I looked for a crystal among 11 crystals that contain lutetium whose band gap is 2.46 eV, allowing 0.10 eV either way, using PBE in VASP 6.6.1 on one candidate at a time.

For reference, here is the formation energy of every candidate from earlier calculations.

| candidate | structure | formation energy (eV/atom) |
|---|---|---|
| LuGa3 | Cu3Au type | -0.478 |
| Lu3TaO7 | Cmmm | -3.400 |
| Lu2Ga8Pd | P4/mmm | -0.473 |
| LuGa2InO6 | Cm | -2.149 |
| LaLuS3 | P3m1 | -2.012 |
| LaLuCu2O4 | C2/m | -2.385 |
| LuIn3O6 | Cm | -2.030 |
| Sr2LuVO6 | P4/mmm | -2.833 |
| LuYIn2O6 | I-42m | -2.221 |
| BaCaLuAsO6 | P4/nmm | -2.583 |
| LuMnIn2Ni4 | R-3m | -0.242 |

In earlier results for crystals that contain lutetium, the formation energy and the band gap mostly move in opposite directions, with a higher formation energy usually meaning a smaller band gap. This guides my choice.

1. My first calculation is for LuGa3. The result is 0.00 eV.
2. Too low, so I move to a lower formation energy and pick BaCaLuAsO6 (-2.583 eV/atom). The result is 3.10 eV.
3. Going by a straight line through the last two results, the target lies near a formation energy of -2.148 eV/atom. The closest remaining candidate is LuGa2InO6, at -2.149 eV/atom, which gives 1.93 eV.
4. Drawing a straight line through the two most recent results, the target corresponds to a formation energy of roughly -2.346 eV/atom. Of the candidates left, LaLuCu2O4 (-2.385 eV/atom) is nearest, and its result is 2.50 eV.

I stopped here, since this crystal fits the target of 2.46 eV.